Goal: among 8 crystals that contain zinc, one with a bulk modulus of 96 GPa, within 5 GPa. I run LDA in SIESTA 5.4.2 on the candidates one after the other. Earlier calculations give the following volumes per atom for the candidates:

| candidate | volume per atom (Å³) |
|---|---|
| ZnTe (rock salt) | 22.6 |
| Zn2AsI (R3m) | 25.8 |
| Mg3ZnO4 (P4/mmm) | 9.2 |
| ZnO (P4_2/mnm) | 11.9 |
| ZnGa4CdO8 (F-43m) | 10.7 |
| ZnTlF3 (cubic perovskite) | 13.2 |
| ZnIr (CsCl type) | 13.1 |
| Zn3CuS4 (P-43m) | 18.4 |

From what I have seen before for crystals that contain zinc, the bulk modulus tends to fall as the volume per atom rises. I pick candidates on that basis.

First run: Mg3ZnO4, with a bulk modulus of 171 GPa. Too high. I moved to ZnTlF3, whose volume per atom is larger (13.2 Å³), and got 99 GPa. Close enough to 96 GPa. This is the one.